Which of 11 crystals of space group Pm that contain nickel has a Young's modulus of 191 GPa, within 3 GPa? We calculated the Young's modulus with EAM in LAMMPS 22 Jul 2025, one candidate at a time. The following table gives the volume per atom of the candidates, taken from earlier calculations.

```
candidate       volume per atom (Å³)
Co10NiPt5                      11.95
CoNi2PdPt                      12.55
Fe3Co3Ni3PdPt2                 11.87
Co3NiCu4                       11.41
FeCo2Ni2Pd3                    12.73
Co3Ni3Pd2                      12.16
Fe7Co4Ni3                      11.37
FeCoNi8PdPt                    11.51
Al2Co3Ni2Cu3                   12.18
Al2Ni2CuAg5                    15.48
FeCo2Ni5                       11.03
```

For crystals of space group Pm that contain nickel, earlier results indicate that the Young's modulus is mostly lower where the volume per atom is larger. The search made use of this relation. For FeCo2Ni2Pd3, the first candidate, the calculation yields 142 GPa. As the result falls short of the target, we turned to a crystal with a smaller volume per atom, namely Fe7Co4Ni3 (11.37 Å³), which yields 121 GPa. Contrary to the rule of thumb, the result for Fe7Co4Ni3 moved away from the target, indicating that the volume per atom is not the only factor. Since the result is too low, FeCo2Ni5, whose volume per atom is smaller at 11.03 Å³, was calculated next, giving 191 GPa. This crystal thus satisfies the target of 191 GPa within the tolerance and is the one sought.